Search over pressure for a target volume per atom in Mn3Al6CoCu2 (P4/mmm)

This section determines the pressure that gives Mn3Al6CoCu2 (P4/mmm) a volume per atom of 11.2 Å³, within 0.1 Å³, from PBEsol calculations in GPAW. The available settings are limited to 0, 5, 10 and 20 GPa.

At 0 GPa, the first calculation yields 12.5 Å³.

So far the result is too high. From physics, pressure lowers the volume per atom. This points to 10 GPa, and the run gives 11.8 Å³.

A straight line through the last two runs reaches the target at about 18.6 GPa. The nearest available setting is 20 GPa, which gives 11.2 Å³.

The result meets the target of 11.2 Å³ within the tolerance, so the search stops after three runs.